Biaxial strain in the (0001) plane as a means to set the mean nearest-neighbour distance of InGaZnO4 (R3m)

PBEsol calculations with SIESTA locate the biaxial strain in the (0001) plane giving InGaZnO4 (R3m) a mean nearest-neighbour distance of 1.9824 Å (tolerance 0.0009 Å). The accessible settings are restricted to -3, -2, -1 and 0 %.

The run at -1 % returns 1.9877 Å. The value is too high. Since stretching a crystal usually moves its atoms apart, the next setting is -3 %, which gives 1.9753 Å. The last two results, joined by a straight line, meet the target near -1.9 %. At -2 %, the closest available setting, the value is 1.9823 Å. This is within tolerance of the target, and no further runs are needed.